Selecting among crystals of four elements by their minimum optical phonon frequencies

This search targets a minimum optical phonon frequency of 50 cm⁻¹ (within 4 cm⁻¹) among 12 crystals of four elements. I calculate candidates one by one with PET-OMat-S in UPET. From earlier calculations, I have the following values of bulk modulus for the candidates.

| candidate | bulk modulus (GPa) |
|---|---|
| Zn4Pb4SeS7 (Cm) | 43 |
| TaNbCr2N2 (P4mm) | 295 |
| Ba2CrCuF8 (Fmmm) | 53 |
| SrYFe2O5 (P4/mmm) | 119 |
| Ga4SbAs2N (Pm) | 63 |
| ZrCrSiC (R3m) | 146 |
| AlGa5Sb3P3 (R3) | 56 |
| HfNbSiC (R3m) | 167 |
| Ga2In3As2N3 (Imm2) | 88 |
| Al3CoNiCu (P4mm) | 145 |
| ZrTiMoN3 (P3m1) | 270 |
| Ba2VSbO6 (P4/mmm) | 135 |

Earlier results for crystals of four elements show that those with a higher bulk modulus mostly have a higher minimum optical phonon frequency. I use this trend to guide the choice of the next candidate.

For the first candidate, Al3CoNiCu, the calculation gives 127 cm⁻¹.

Too high. A crystal with a lower bulk modulus comes next, namely Zn4Pb4SeS7 at 43 GPa, which gives 37 cm⁻¹.

The last two results, joined by a straight line, place the target at a bulk modulus of roughly 58 GPa. I take AlGa5Sb3P3, whose bulk modulus of 56 GPa is closest, and obtain 50 cm⁻¹.

I therefore take this crystal as the one I was looking for, since its result meets the target within the tolerance. In total I made three runs.